At which thickness of a film with (010) faces does AgBi2S3Cl (P2_1/m) have a mean nearest-neighbour distance of 2.4655 Å, to within 0.0040 Å? We address this with PBEsol calculations in GPAW 26.7.0. Runs were possible only at the settings 4, 6, 7.9 and 9.9 Å.

A first calculation at 9.9 Å returns 2.5510 Å. Since the first setting lies at one end of the range, a result that is too high leaves only one side open. The search moves to 7.9 Å. This run gives 2.5349 Å. The target has not yet been reached in this direction. We go on to 4 Å. The result is 2.4667 Å. The result falls within the tolerance. In total, the search took three runs.